Using MACE-MPA-0 in MACE, we calculate the mean nearest-neighbour distance of one candidate after another from 10 crystals that contain hafnium until one comes within 0.02 Å of 2.67 Å.

The mean atomic mass of each candidate is known already. The values are these:

| candidate | structure | mean atomic mass (u) |
|---|---|---|
| HfMo5N6 | P-31m | 62 |
| KHf2AlO6 | Fm-3m | 52 |
| HfSiGeO6 | P2 | 42 |
| KLaHfTiO6 | F-43m | 50 |
| Zr3Hf | P6_3/mmc | 113 |
| HfSe2 | P2_1/c | 112 |
| Zr2HfO6 | P-3m1 | 51 |
| HfNbCN | P3m1 | 74 |
| HfB | rock salt | 95 |
| HfTa3Se7O | Pmm2 | 108 |

Since earlier results for crystals that contain hafnium show the mean nearest-neighbour distance mostly to be larger when the mean atomic mass is higher, the candidates are chosen with this in mind.

The first candidate is Zr3Hf, whose mean nearest-neighbour distance comes out as 3.17 Å. Since the value exceeds the target, the next candidate should have a lower mean atomic mass. This is HfNbCN, at 74 u, which yields 2.25 Å. From the last two results, a straight line suggests a mean atomic mass of about 92 u. The remaining candidate closest to this is HfB (95 u), giving 2.43 Å. Since the value falls short of the target, the next candidate should have a higher mean atomic mass. This is HfSe2, at 112 u, which yields 2.66 Å. This is the crystal that was sought, so the search stops after four runs.